Calculations with PBE+D3(BJ) in the unnamed code are used to find the biaxial strain in the (0001) plane at which the maximum zone-centre phonon frequency without LO shift of ScCl3 (R-3) matches 341.5 cm⁻¹, with a tolerance of 1.0 cm⁻¹. Runs were possible at 0, +1.5, +3 and +4.5 % only, and the discussion below is confined to these settings.

A first run is made at +4.5 %, yielding 324.7 cm⁻¹.
The value obtained at the extreme setting used first is too low. This leaves only the settings on one side to be examined, beginning with +3 %, for which the calculation gives 333.1 cm⁻¹.
A linear estimate based on the last two runs places the target near +1.5 %. The closest setting that can be used is +1.5 %, and there the result is 341.4 cm⁻¹.
With this result, the target of 341.5 cm⁻¹ is met within the tolerance, and the search concludes after three runs.